**Search over share of La replaced by Y for a target lattice parameter a of LaN (rock salt)**

To find the share of La replaced by Y giving LaN (rock salt) a lattice parameter a of 4.85 Å (tolerance 0.02 Å), a series of AM05 calculations was run in VASP 6.6.1. Only the settings 0, 25, 50, 75 and 100 % can be run.

At 75 %, the calculated value is 4.97 Å.

This is above the target. Since one run does not show which direction to take, a second run is made at 50 %. It gives 5.07 Å.

The previous step led away from the target, so 100 %, on the other side, is tried next. The result is 4.86 Å.

This is within the tolerance, and the search ends.